We need the biaxial strain in the (001) plane that brings the density of Zr2HfTiSi4 (Pm) to 6.16 g/cm³, within 0.01 g/cm³. Runs are made with PBE in VASP. The run grid is fixed at 0, +1, +2 and +3 %. Points between these settings cannot be run.

The first run is at +2 %. It gives 6.24 g/cm³. The value so far is too high. Since stretching a crystal usually lowers its density, the next setting is +3 %. It gives 6.16 g/cm³. The result is close enough to 6.16 g/cm³. The search ends here, after two runs.